To find the share of Fe replaced by Co that brings the lattice parameter c of MnFe3 (R-3m) to 2.439 Å (within 0.002 Å), a series of PET-OMat-S calculations was run in UPET. Only the following settings can be checked: 0, 16.7, 50, 83.3 and 100 %.

A first calculation at 50 % returns 2.460 Å. That is too high, and one run does not show which way to go. A second run at 100 % gives 2.480 Å. The last step went the wrong way, so 16.7 %, on the other side, is next. It gives 2.445 Å. A straight line through the last two runs reaches the target at about 2 %. The nearest available setting is 0 %, which gives 2.438 Å. That is within tolerance of the target, so the search stops here.